Picking a crystal with a given band gap from crystals that contain calcium

This search goes through 9 crystals that contain calcium to find one with a band gap of 5.45 eV, within 0.30 eV. The band gap is calculated for one candidate at a time, using HSE06 in Quantum ESPRESSO. Before these calculations, all structures were relaxed with r2SCAN. For each candidate the mean atomic mass is already available:

| candidate | structure | mean atomic mass (u) |
|---|---|---|
| CaCdF4 | P4/mmm | 38.08 |
| CsCaBr3 | cubic perovskite | 82.54 |
| SrCaO2 | P4/nmm | 39.92 |
| CaAg2SiS4 | I222 | 51.52 |
| CaO | rock salt | 28.04 |
| Ca2AuP | Heusler | 77.03 |
| CsCaF3 | cubic perovskite | 46.00 |
| CaF2 | fluorite | 26.02 |
| CaCl2 | rutile | 36.99 |

For crystals that contain calcium, earlier results suggest that the mean atomic mass and the band gap tend to move in opposite directions: a higher mean atomic mass mostly means a smaller band gap. That guides which candidate to try.

First up is CaCdF4, with a band gap of 6.32 eV.

That is too high, so we pick a crystal with a higher mean atomic mass next: CsCaF3, whose mean atomic mass is 46.00 u. It gives 9.10 eV.

The result for CsCaF3 went the wrong way, so the mean atomic mass alone does not decide it. We continue with the search. To bring the value down, we choose a crystal with a higher mean atomic mass, namely CsCaBr3 (82.54 u). The result is 5.49 eV.

This is close enough to the target of 5.45 eV, so the search ends with this crystal after three runs.